Here we have 13 crystals of space group P3m1, and we look for one with a longitudinal speed of sound of 5.108 km/s, within 0.200 km/s. The longitudinal speed of sound is calculated for one candidate at a time with SevenNet-l3i5 in SevenNet.

Earlier calculations give us the volume per atom of every candidate, listed here:

```
candidate    volume per atom (Å³)
Si11Sn                      21.54
InCuAu2                     18.05
TiNbC                       13.81
MgCd2S3                     25.14
In2SbP                      31.64
MgSiN2                      11.21
Si5GeSnC5                   12.79
TiMoN                       12.05
TiAl2W3C2                   13.52
YScInN3                     13.14
Al2Ga4As3P3                 22.18
HfVCN                       10.56
AlGa3In2Sb6                 32.22
```

Earlier results for crystals of space group P3m1 show that those with a larger volume per atom mostly have a lower longitudinal speed of sound. We use this to guide our choice. First we calculate YScInN3 and get a longitudinal speed of sound of 6.979 km/s. Since the result is too high, the next candidate should have a larger volume per atom. We take Si11Sn (21.54 Å³) and get 7.035 km/s. Si11Sn moved us away from the target, which the rule of thumb did not predict. This shows that the volume per atom is only part of the story. We continue the search. We are above the target, which points to a larger volume per atom. The next candidate is AlGa3In2Sb6, with a volume per atom of 32.22 Å³, and it gives 3.202 km/s. A straight line through the last two results puts the target at a volume per atom of about 26.91 Å³. Of the crystals left, MgCd2S3 comes nearest, with 25.14 Å³, and it gives 4.388 km/s. With a straight line through the last two results, the target should be at a volume per atom of about 20.84 Å³. Nearest to that among the rest is Al2Ga4As3P3, at 22.18 Å³, which gives 5.229 km/s. This crystal meets the target of 5.108 km/s, so no more candidates need to be checked. In total the search took five runs.